Screening crystals of space group Cm by their Debye temperature

In this example we ask which of 11 crystals of space group Cm has a Debye temperature of 180.28 K, within 20.00 K. The Debye temperature is calculated for one candidate at a time, using PET-OMat-S in UPET. For every candidate the mean atomic mass is already known, as listed in the following table.

\begin{tabular}{lr}
\hline
candidate & mean atomic mass (u) \\
\hline
Si3Sn2C3 & 44.71 \\
WMo2C3 & 68.63 \\
AlIn4As5 & 86.09 \\
HfW2SnN4O4 & 65.41 \\
Al5SbAs3P & 51.24 \\
CrW2MoC4 & 70.46 \\
ScAl3Ga2N6 & 29.12 \\
ZnInAgTe3 & 111.81 \\
Ta3NbAsP3 & 100.45 \\
Nb4VC2N3 & 48.86 \\
ZnCd2Hg3Te3S3 & 114.25 \\
\hline
\end{tabular}

For crystals of space group Cm, earlier results suggest a simple rule: where the mean atomic mass is higher, the Debye temperature is mostly lower. We let this rule guide the search.

The first candidate is Nb4VC2N3, with a calculated Debye temperature of 630.59 K. The result lies above the target. We therefore turn to ZnCd2Hg3Te3S3, which has a higher mean atomic mass of 114.25 u, and obtain 166.43 K. With this result we have found the crystal we were looking for, and no further candidates need to be examined.